## Screening of crystals that contain lead for a target volume per atom

The task is to find which of 15 crystals that contain lead has a volume per atom of 22.1 Å³, within 0.8 Å³. The volume per atom is calculated for one candidate at a time with PBE+D3(BJ) in VASP 6.6.1. The table below gives the mean atomic mass for each candidate.

```
candidate	mean atomic mass (u)
SnPb3O4 (Pm)	101
PtPbS4 (P-3m1)	88
TiPb2S6 (P-3m1)	73
CdPbSe2 (P-6m2)	119
Sr3PbO (Pm-3m)	97
PbBi6S10 (R-3m)	105
TiZnPbS4 (R3m)	64
MgPbO2 (P4mm)	66
SiPbI6 (C2)	125
Hg2PbI6 (R3m)	152
Al2SiPbO6 (P-3m1)	39
Zn2PbI6 (R3m)	122
Ba2SnPbCl8 (P4mm)	74
In4PbTe7 (P-3m1)	130
PbS2 (P4_2/nmc)	90
```

Earlier results for crystals that contain lead show that those with a higher mean atomic mass mostly have a larger volume per atom. This guides the choice of candidates.

The search starts with Ba2SnPbCl8, which gives 28.5 Å³. Above target. Next is Al2SiPbO6, with a lower mean atomic mass (39 u). Result: 11.5 Å³. A straight line through the last two results puts the target at a mean atomic mass of about 61 u. Of the remaining candidates, TiZnPbS4 comes nearest (64 u), and it gives 22.3 Å³. With this result the target of 22.1 Å³ is met. This is the crystal sought.